**Crystals that contain silicon with a desired minimum direct gap**

Which of 9 crystals that contain silicon has a minimum direct gap of 5.02 eV, within 0.10 eV? We calculate the minimum direct gap one candidate at a time with HSE06@PBE in GPAW. Geometries come from an earlier relaxation with PBE. The mean atomic mass, already known, is listed for each candidate:

\begin{tabular}{lrr}
\hline
candidate & structure & mean atomic mass (u) \\
\hline
Si3SnO8 & Cmmm & 27.58 \\
K2HgSiSe4 & I-4 & 77.84 \\
Si5GeN8 & Cc & 23.22 \\
Cd2SiO4 & I-42d & 45.27 \\
Si9Ge & I-4 & 32.54 \\
SiGe & R3m & 50.36 \\
LuTaSi2O8 & I-4 & 45.01 \\
Ga2SiO5 & Pnnm & 30.94 \\
SrSiGe2S5 & Cm & 46.81 \\
\hline
\end{tabular}

Among crystals that contain silicon, a higher mean atomic mass has mostly gone with a smaller minimum direct gap in earlier results, and this guides the search.

The first candidate, Si5GeN8, gives 5.67 eV.

This is too high, so a crystal with a higher mean atomic mass follows: Si3SnO8 (27.58 u), giving 5.04 eV.

This crystal fulfils the requirement, and the search is complete after two runs.